Which of these 9 films that contain aluminium has an electron affinity of 4.271 eV, within 0.070 eV? The electron affinity is calculated for one candidate at a time with PBEsol in GPAW 26.7.0.

From earlier calculations, we already know the band gap of every candidate. The table lists them.

<table>
<tr><th>candidate</th><th>crystal structure</th><th>film</th><th>band gap (eV)</th></tr>
<tr><td>AlFeF5(100)</td><td>Immm</td><td>3.6 Å</td><td>0.419</td></tr>
<tr><td>ZnAlSbTe(11-20)</td><td>R3m</td><td>6.5 Å</td><td>0.468</td></tr>
<tr><td>Al4GaAs5(100)</td><td>I-4</td><td>9.0 Å</td><td>0.533</td></tr>
<tr><td>AlIn2SbAs2(11-20)</td><td>P3m1</td><td>4.3 Å</td><td>1.482</td></tr>
<tr><td>AlGa2P3(11-20)</td><td>P3m1</td><td>5.8 Å</td><td>0.378</td></tr>
<tr><td>AlN(001)</td><td>rock salt</td><td>10.1 Å</td><td>3.379</td></tr>
<tr><td>AlBN2(100)</td><td>Pmn2_1</td><td>4.2 Å</td><td>2.227</td></tr>
<tr><td>AlB2Sb2As(11-20)</td><td>P3m1</td><td>7.6 Å</td><td>0.382</td></tr>
<tr><td>Al6Sb3AsP2(010)</td><td>Cm</td><td>18.6 Å</td><td>0.350</td></tr>
</table>

The choice is guided by earlier results for films that contain aluminium. There, crystals with a larger band gap mostly had a smaller electron affinity.

The first candidate is AlN(001). Its electron affinity comes out at 1.471 eV. The last result sits below the target. Next comes Al4GaAs5(100), with its smaller band gap of 0.533 eV, and it gives 4.393 eV. That is above the target. A crystal with a larger band gap should help, so AlIn2SbAs2(11-20) (1.482 eV) is next, giving 3.699 eV. The search stops here without a match. Going by the results so far and the rule behind the search, the crystal we want should have a band gap between 0.533 eV and 1.482 eV, but none of the untried candidates falls in that range. The closest result was for Al4GaAs5(100), at 4.393 eV.